## A crystal with a set volume per atom among crystals of space group Cmmm that contain oxygen

Which of 10 crystals of space group Cmmm that contain oxygen has a volume per atom of 13.89 Å³, within 0.20 Å³? The volume per atom is calculated with PET-OMat-S in UPET, one candidate at a time.

Each candidate's mean atomic mass is known in advance and listed below.

| candidate | mean atomic mass (u) |
|---|---|
| HfSiO4 | 45.1 |
| MnGeO4 | 31.9 |
| ZrSiO4 | 30.6 |
| MoTe3O12 | 41.9 |
| BaCu3O4 | 49.0 |
| HfGe3O8 | 43.7 |
| TiCrO4 | 27.3 |
| TiSiO4 | 23.3 |
| NbCoO4 | 36.0 |
| HfNbO4 | 55.9 |

The choice draws on earlier results for crystals of space group Cmmm that contain oxygen: there, a higher mean atomic mass usually comes with a larger volume per atom.

The first candidate is BaCu3O4, with a volume per atom of 15.54 Å³. Above the target. Next is MoTe3O12, whose mean atomic mass is lower at 41.9 u, giving 13.93 Å³. That matches the target of 13.89 Å³, so this is the crystal sought. The search ends after two runs.